## A wanted band gap among crystals that contain selenium: search notes

Question: which of the 9 crystals that contain selenium has a band gap of 3.7 eV, within 0.1 eV? I calculate the band gap with r2SCANh in VASP, one candidate at a time.

The mean atomic mass is already known for every candidate:

| candidate | mean atomic mass (u) |
|---|---|
| PbSe (rock salt) | 143 |
| CdSe (zinc blende) | 96 |
| PtSe2 (CdI2 type) | 118 |
| ZnSe (zinc blende) | 72 |
| PbSe (zinc blende) | 143 |
| BeSe (zinc blende) | 44 |
| WSe2 (P6_3/mmc) | 114 |
| CaSe (zinc blende) | 60 |
| CaSe (rock salt) | 60 |

Earlier results for crystals that contain selenium show that those with a higher mean atomic mass mostly have a smaller band gap. I use this to choose the next candidate.

The first crystal I calculate is PtSe2, with a band gap of 0.6 eV.

Too low, so next a crystal with a lower mean atomic mass: BeSe, at 44 u. It gives 3.7 eV.

This is the crystal sought. Search finished after two runs.